For BiSbS3 (C2), we look for the biaxial strain in the (001) plane at which the effective hole mass comes to 0.712 mₑ, allowing a deviation of 0.007 mₑ. Each run uses optB88-vdW in CP2K. The crystal structures used here had previously been relaxed with PBEsol. Calculations are available only at the following settings: 0, +1, +2 and +3 %.

The first run, at +1 %, gives 0.662 mₑ. The value is too low, but one result does not show the direction. A second run at +2 % gives 0.696 mₑ.

Still short of the target, so we continue to +3 %, which gives 0.732 mₑ. Here the search ends without success. The results for +2 % and +3 %, two neighbouring settings, bracket the target of 0.712 mₑ, and neither is close enough. We report +2 % as the closest, with 0.696 mₑ. A straight line between the two would reach the target at about +2.4 %.

Below, the runs just described are set out in the order they were performed.

```
strain (%)	hole mass (mₑ)
1	0.662
2	0.696
3	0.732
```